## Finding a crystal with a target bulk modulus among crystals of space group Pm

The question is which of 13 crystals of space group Pm has a bulk modulus of 55.44 GPa, within 7.00 GPa. The bulk modulus is calculated for one candidate at a time with SevenNet-l3i5 in SevenNet 0.13.0.

For each candidate we already have the volume per atom from earlier calculations:

| candidate | volume per atom (Å³) |
|---|---|
| TaNbIr4Mo2Si4 | 14.762 |
| Ta2W2Si7Ge | 14.326 |
| Zn4TeSeS2 | 23.390 |
| Ni3Pd2PtSi2 | 12.984 |
| TiNiMo2Ge8 | 16.390 |
| CoNiCuGe2 | 13.001 |
| Zr4Nb2CN5 | 11.980 |
| Zn6WMoN8 | 12.571 |
| HfTiV2O8 | 17.867 |
| Ni3PtSi3Ge | 13.277 |
| Zn7HgSe8 | 24.557 |
| AlGa3PN3 | 13.320 |
| Ti4W3MoSi8 | 14.507 |

To choose the next candidate, it helps that for crystals of space group Pm a larger volume per atom has mostly gone with a lower bulk modulus in earlier results.

I started with Ni3PtSi3Ge, whose bulk modulus comes out as 156.07 GPa. This is too high. Going to a larger volume per atom leads to TiNiMo2Ge8, at 16.390 Å³, which gives 114.93 GPa. Since the result is too high, I moved to a crystal with a larger volume per atom, namely HfTiV2O8 (17.867 Å³), which gives 99.21 GPa. Fitting a straight line to the last two results suggests a volume per atom of about 21.979 Å³. Among the remaining candidates, Zn4TeSeS2 (23.390 Å³) is nearest, and it gives 57.34 GPa. That is within tolerance, so this crystal is the answer to the search.